The biaxial strain in the (0001) plane is sought at which the density of AlCu (R-3m) comes to 5.731 g/cm³, within 0.020 g/cm³. The density is calculated with PBEsol in Quantum ESPRESSO. The admissible settings are -3, -2, -1 and 0 %, and no others.

First result, at 0 %, is 5.679 g/cm³.

Result so far: too low. Known relation: stretching a crystal usually lowers its density. Next setting accordingly: -2 %. Value: 5.856 g/cm³.

The last two runs, joined by a straight line, put the target near -0.6 %. Run at -1 %, the closest available: 5.766 g/cm³.

The target 5.731 g/cm³ falls between the results for -1 % and 0 %, which are adjacent settings. Both miss the tolerance. Closest: -1 %, at 5.766 g/cm³. A straight line between the two results crosses the target near -0.6 %.